Goal: among 11 crystals of the CdI2 type, find one whose minimum optical phonon frequency is 89.7 cm⁻¹, allowing 8.0 cm⁻¹ either way. We run r2SCAN+D3(BJ) in VASP for one candidate at a time. We start from the bulk modulus of the candidates, which earlier calculations have already provided.

```
candidate	bulk modulus (GPa)
SnSe2	32.51
ZrTe2	26.94
SiSe2	40.91
ZrS2	38.35
TiSe2	37.92
TiTe2	33.02
PtSe2	45.51
ZrSe2	34.64
HfTe2	26.25
PtS2	51.46
SiO2	103.47
```

In earlier results for crystals of the CdI2 type, the crystals with a higher minimum optical phonon frequency were mostly the ones with a higher bulk modulus, so we use the bulk modulus to guide the search.

The first candidate is ZrSe2, and its minimum optical phonon frequency comes out as 116.5 cm⁻¹. To bring the value down, we choose a crystal with a lower bulk modulus, namely SnSe2 (32.51 GPa). The result is 123.0 cm⁻¹. SnSe2 does not follow the rule of thumb: its result moved away from the target. So the bulk modulus is not everything, and we continue. To bring the value down, we choose a crystal with a lower bulk modulus, namely ZrTe2 (26.94 GPa). The result is 104.0 cm⁻¹. Too high, so the next candidate should have a lower bulk modulus. We take HfTe2 (26.25 GPa) and get 93.2 cm⁻¹. The result falls inside the tolerance, so this crystal is the one we were after.